**Finding the biaxial strain in the (001) plane at which CoSe (P4/nmm) reaches a target in-plane stress**

To locate the biaxial strain in the (001) plane at which CoSe (P4/nmm) attains an in-plane stress of 1.6 GPa within 0.2 GPa, we performed PBE+D3(BJ) calculations in VASP at several settings. Runs are available at -2, -1, +1 and +2 % and at no other setting.

Starting at -2 %, we obtain -3.7 GPa.

As the current result is too low and more stretching needs more tensile stress, the search continues on the side this indicates, with +1 %. That run gives 1.0 GPa.

Since the previous step was in the right direction but too short, we proceed to +2 %, where the result is 1.6 GPa.

The target of 1.6 GPa is thus met within the tolerance, which concludes the search.

All calculations made in the course of this search appear in the table below, in the order in which they were run.

| strain (%) | in-plane stress (GPa) |
|---|---|
| -2 | -3.7 |
| 1 | 1.0 |
| 2 | 1.6 |